**Looking through crystals of space group P2_1 for a target value of band gap**

Goal: among 10 crystals of space group P2_1, find one with a band gap of 1.99 eV (tolerance 0.10 eV). Each candidate is calculated separately in CP2K 2026.2 at the PBE level. Earlier calculations give the mean nearest-neighbour distance of each candidate:

<table>
<tr><th>candidate</th><th>mean nearest-neighbour distance (Å)</th></tr>
<tr><td>SiAsPO7</td><td>1.6282</td></tr>
<tr><td>LuTaO4</td><td>2.0280</td></tr>
<tr><td>CoPdSi2</td><td>2.4037</td></tr>
<tr><td>NiRuSiGe</td><td>2.4161</td></tr>
<tr><td>Ni4Si3Ge</td><td>2.3057</td></tr>
<tr><td>CoNiSi2</td><td>2.3433</td></tr>
<tr><td>YAlInN3</td><td>2.0164</td></tr>
<tr><td>Zr2TeSO2</td><td>2.3167</td></tr>
<tr><td>Hf2S3O</td><td>2.2821</td></tr>
<tr><td>CoPtSi2</td><td>2.3715</td></tr>
</table>

Earlier results for crystals of space group P2_1 show that those with a larger mean nearest-neighbour distance mostly have a smaller band gap. This guides the choice.

1. Beginning with CoNiSi2 gives 0.00 eV.
2. The result lies below the target. The next candidate therefore has a smaller mean nearest-neighbour distance: YAlInN3, at 2.0164 Å, which gives 1.96 eV.

Match found. The search ends with this crystal.